### Finding a crystal with the wanted formation energy among crystals that contain aluminium

The question is which of 9 crystals that contain aluminium has a formation energy of −0.2835 eV/atom, within 0.0500 eV/atom. I calculated candidates one at a time using PBEsol in Quantum ESPRESSO. For each candidate, the volume per atom from earlier calculations is as follows.

| candidate | volume per atom (Å³) |
|---|---|
| Ta3AlC4 (Cmmm) | 10.63 |
| BaZrAl8 (C2/m) | 20.35 |
| YScAl2N4 (C2/m) | 10.57 |
| Ti3Al (P6_3/mmc) | 16.13 |
| Al3GaInAs5 (Imm2) | 23.85 |
| Ti4AlAsC2 (P-6m2) | 13.29 |
| Sc6TiAlN8 (Fm-3m) | 10.55 |
| Al2GaIn2As5 (Cm) | 24.80 |
| AlBPN (I2_12_12_1) | 11.17 |

Among crystals that contain aluminium, a larger volume per atom has mostly gone with a higher formation energy in earlier results, so I let that guide which candidate to try.

1. The first candidate is YScAl2N4, and its formation energy comes out as −1.5153 eV/atom.
2. Since the result is below the target, I picked Al3GaInAs5, with a larger volume per atom of 23.85 Å³. Its result is −0.3509 eV/atom.
3. Linear estimate: volume per atom of about 24.62 Å³. Nearest candidate left: Al2GaIn2As5 (24.80 Å³), result −0.3058 eV/atom.

This crystal is the match, and the search is finished after three runs.